Calculations with PBEsol in VASP 6.6.1 were used to find which of 15 crystals that contain nitrogen has a density of 11.1 g/cm³, within 0.3 g/cm³. We calculated one candidate at a time.

The mean atomic mass of each candidate is already known and is listed below.

\begin{tabular}{lr}
\hline
candidate & mean atomic mass (u) \\
\hline
Sr2NCl (R-3m) & 56 \\
Li2SiN2 (I4/mmm) & 14 \\
TiTa2CN2 (P-6m2) & 75 \\
MgZn2Al2Si3N8 (Pm) & 25 \\
Ga3BP3N (Cm) & 41 \\
Nb3V3CN5 (Cm) & 43 \\
W3P2N (P-62c) & 105 \\
Zr3Ti4N7 (C2/m) & 40 \\
Zr2TiMoN2 (Amm2) & 59 \\
WMo3N4 (Fmm2) & 66 \\
HfCr3N4 (Cmmm) & 49 \\
Y2GaIn2N5 (R-3m) & 55 \\
ScGa2InN4 (Cmmm) & 44 \\
InN (NiAs type) & 64 \\
Ta2AlN3 (P-6) & 72 \\
\hline
\end{tabular}

For crystals that contain nitrogen, earlier results indicate that the density is mostly higher where the mean atomic mass is higher. The choice of candidates follows this trend.

The first calculation, for Li2SiN2, gave 1.7 g/cm³.

The value was too low. The next candidate, TiTa2CN2, has a higher mean atomic mass of 75 u, and it gave 11.8 g/cm³.

The last two results define a straight line that reaches the target at a mean atomic mass of about 71 u. The nearest remaining candidate, Ta2AlN3 with 72 u, gave 11.1 g/cm³.

It is therefore the crystal that was looked for. The search required three runs.